### Screening crystals that contain silicon by minimum direct gap

One at a time, 15 crystals that contain silicon are calculated with GLLB-SC in GPAW until one shows a minimum direct gap of 1.5 eV, within 0.3 eV. Structural relaxation preceded these calculations and was done with r2SCAN.

For every candidate the mean atomic mass is already known, as listed below.

```
candidate   structure  mean atomic mass (u)
SiSnSe4           I-4                    77
Si3SnO8          Cmmm                    28
TiSiGeO6           P2                    27
SiO2         P4_12_12                    20
Ca2SiO4          Pnma                    25
FeSi            P2_13                    42
TaAlSiGeO8      I-4m2                    36
Si11Ge             Cm                    32
Si9Sn             I-4                    37
SnSiO4         P2_1/c                    35
Si5GeN8           I-4                    23
HfWSi2O8         Imm2                    46
Si3Sn          Pmn2_1                    51
ZrSi2O6          C222                    27
Mg4HfSiO8        C2/m                    31
```

The choice is guided by earlier results for crystals that contain silicon: in these, a higher mean atomic mass mostly comes with a smaller minimum direct gap.

The first candidate is Si5GeN8, and its minimum direct gap comes out as 6.0 eV. Since the result is too high, the next candidate has a higher mean atomic mass. This is FeSi, at 42 u, and it gives 0.4 eV. Taking a straight line through the last two results, a mean atomic mass of about 38 u should meet the target. This makes Si9Sn, at 37 u, the next choice, and it gives 1.6 eV. Since this is within the tolerance of the target value, this crystal is the one that was looked for, found after three runs.